# Share of Sn replaced by Hf required for a target static permittivity of SnO2 (Pbcn)

Target: a static permittivity of 21.5 for SnO2 (Pbcn), within 0.5, set by share of Sn replaced by Hf. Runs use r2SCAN in the unnamed plane-wave code. Runs can be performed at 0, 25, 50, 75 and 100 % and at no other setting.

At 50 %, the first result is 15.6.
Since the result is too low and the direction is not yet known, a second run at 75 % follows, giving 18.6.
A straight line through the last two runs reaches the target at about 99 %. The nearest available setting, 100 %, gives 21.6.
The result is within the tolerance, so the search stops here, after three runs.